Find the strain along [11-20] under uniaxial stress at which SiC (R-3m) has a uniaxial stress of -3.62 GPa, within 0.40 GPa. The runs use SevenNet-l3i5 in SevenNet. We may compute the crystal at -1.6, -0.8, +0.8 and +1.6 % and at no other setting.

Start at +0.8 %: the result is 2.28 GPa. The value is too high. We know that more stretching needs more tensile stress, so -1.6 % is the setting to try, and it yields -4.41 GPa. The results at -1.6 % and +0.8 % bracket the target. The next run is at -0.8 %, in between, and gives -2.22 GPa. No setting meets the tolerance. The target -3.62 GPa lies between the results for the neighbours -1.6 % and -0.8 %, but neither is close enough. The nearer is -1.6 %, with -4.41 GPa, and a straight line between the two reaches -3.62 GPa at about -1.31 %.